### Candidates for a given substitution energy from point defects in crystals that contain nitrogen

The question is which of 12 point defects in crystals that contain nitrogen has a substitution energy of 3.21 eV, within 0.20 eV. The substitution energy is calculated one candidate at a time with SevenNet-0 in SevenNet 0.13.0.

The table below gives the change in volume per atom of each candidate, taken from earlier calculations.

```
candidate,crystal structure,defect,change in volume (%)
Ti2BrN,P-6m2,"C-doped, −1% biaxial strain in the (0001) plane, cell of 36 atoms",0.06
ZrNbCN,P4/mmm,"B-doped, +3.6% biaxial strain in the (001) plane, cell of 32 atoms",0.48
Al4PN3,Pm,"O-doped, cell of 32 atoms",0.52
ScGaN2,P3m1,"Si-doped, cell of 36 atoms",-1.38
Zr2Hf2CN3,R3m,"O-doped, cell of 32 atoms",0.02
Sr3CrN3,P6_3/m,"Ni-doped, cell of 28 atoms",-0.66
Ti6C5N,C2/m,"As-doped, cell of 36 atoms",3.14
GaAlN2,C222,"Pb-doped, −0.5% biaxial strain in the (110) plane, cell of 32 atoms",2.67
Sc2InN3,I4/mmm,"O-doped, cell of 30 atoms",-0.18
YScInN3,I4mm,"Si-doped, cell of 30 atoms",5.61
Ga4PN3,P3m1,"Si-doped, cell of 32 atoms",0.20
InN,rock salt,"Se-doped, cell of 32 atoms",6.15
```

Among point defects in crystals that contain nitrogen, a larger change in volume per atom mostly goes with a higher substitution energy. The search uses this rule to choose the next candidate. Candidate one is Si-doped Ga4PN3. Its calculated substitution energy is 1.09 eV. This is too low. A crystal with a larger change in volume per atom is next: As-doped Ti6C5N, with 3.14 %. It gives 2.04 eV. Too low, so we move to a larger change in volume per atom. The candidate is Si-doped YScInN3, at 5.61 %. The calculation yields 3.30 eV. This crystal meets the requirement. The search ends after three runs.